Progress on a search of crystals that contain aluminium by shear modulus

Among 9 crystals that contain aluminium, we want one with a shear modulus of 32 GPa, accepting a deviation of up to 2 GPa. The candidates are run one by one with MACE-MPA-0 in MACE 0.3.16.

We start from the volume per atom of each candidate, which earlier calculations provide:

```json
[
  {"candidate": "ThAl2", "structure": "P6/mmm", "volume per atom (Å³)": 23.28},
  {"candidate": "ZnAl2Ga2CdO8", "structure": "C2/m", "volume per atom (Å³)": 10.84},
  {"candidate": "La2Al8Mo", "structure": "P4/mmm", "volume per atom (Å³)": 20.94},
  {"candidate": "Al4SbAs2P", "structure": "R3m", "volume per atom (Å³)": 23.94},
  {"candidate": "Al5InP4N2", "structure": "Pm", "volume per atom (Å³)": 17.70},
  {"candidate": "Sc2TiAlO6", "structure": "R32", "volume per atom (Å³)": 11.69},
  {"candidate": "TiNbAlC", "structure": "P-6m2", "volume per atom (Å³)": 14.36},
  {"candidate": "Al2Cd3SnO8", "structure": "Cm", "volume per atom (Å³)": 12.74},
  {"candidate": "Al4Ga2InAs6P", "structure": "Cm", "volume per atom (Å³)": 23.85}
]
```

A useful guide comes from earlier results for crystals that contain aluminium: where the volume per atom is larger, the shear modulus is mostly lower.

The search begins with Sc2TiAlO6, with a shear modulus of 45 GPa. That is too high, so the next candidate should have a larger volume per atom. We chose TiNbAlC, whose volume per atom is 14.36 Å³, and it gives 92 GPa. The result for TiNbAlC moved away from the target, against the rule of thumb, so the volume per atom is not all that counts. Since the value is too high, we picked Al4SbAs2P, which has a larger volume per atom of 23.94 Å³. The result is 33 GPa. That matches the target of 32 GPa within the tolerance, and the search ends after three runs.